**Worked exercise: setting the maximum atomic spin moment of CrMoGe2S2 (P2/m) through the biaxial strain in the (001) plane**

Task: find the biaxial strain in the (001) plane that gave CrMoGe2S2 (P2/m) a maximum atomic spin moment of 1.59 μB, to within 0.01 μB. The calculations were done with PBEsol in VASP. Only -3, -1.5, 0, +1.5 and +3 % were open to calculation, so the answer had to be chosen from among these values.

The search started with a run at 0 %, which gave 1.49 μB.

The value was too low. Since one run could not tell us the direction, we tried −1.5 % next and obtained 1.47 μB.

Since the last step had gone the wrong way, we tried +3 % instead, which gave 1.59 μB.

This was within the tolerance of the target, and the search ended after three runs.